Problem: which of 14 films that contain tin has a work function of 4.561 eV, within 0.040 eV? I calculate the work function with PBE in CP2K, one candidate at a time. Earlier calculations give the mean nearest-neighbour distance of each candidate, as listed below.

| candidate | crystal structure | film | mean nearest-neighbour distance (Å) |
|---|---|---|---|
| Ni4Si2GeSn(001) | – | 12 Å, Sn at the surface | 2.3368 |
| Ag3Sn(100) | Pmmn | 7.3 Å | 2.9934 |
| SnPb2Bi3(100) | – | 9 Å, Pb at the surface | 3.1399 |
| Pd3Sn(111) | Cu3Au type | 7.0 Å | 2.8361 |
| Cu6RhSn(0001) | – | 8 Å, Rh at the surface | 2.6150 |
| Hf3Sn3S2O10(010) | – | 10 Å, S at the surface | 2.0917 |
| SnBi(0001) | – | 8 Å, Sn at the surface | 3.0111 |
| Ni3Sn4(001) | C2/m | 10.2 Å | 2.5965 |
| Pd3SiSn2(100) | – | 9 Å, Si at the surface | 2.5913 |
| CdSn2(001) | – | 8 Å, Sn at the surface | 3.1650 |
| Cu6IrSn(0001) | – | 8 Å, Ir at the surface | 2.6049 |
| In2SnBi3(100) | – | 9 Å, In at the surface | 3.1699 |
| Ge2SnBi3(100) | – | 9 Å, Ge at the surface | 3.0922 |
| SiSn2C(11-20) | P3m1 | 5.9 Å | 2.3007 |

Among films that contain tin, a larger mean nearest-neighbour distance has mostly gone with a smaller work function in earlier results, and this guides my choice. I start with Ge2SnBi3(100), whose work function comes out as 4.257 eV. The result is below the target. Next I try Pd3Sn(111), whose mean nearest-neighbour distance is smaller (2.8361 Å), and obtain 4.621 eV. A straight line through the last two results puts the target at a mean nearest-neighbour distance of about 2.8783 Å. Of the crystals left, Ag3Sn(100) comes nearest (2.9934 Å), and it gives 4.356 eV. Result of the search: none. With the rule I applied and the values obtained in three runs, the wanted mean nearest-neighbour distance should be between 2.8361 Å and 2.9934 Å. I checked the untried candidates, and none of them has a mean nearest-neighbour distance in that range. The nearest of the computed results belongs to Pd3Sn(111), at 4.621 eV.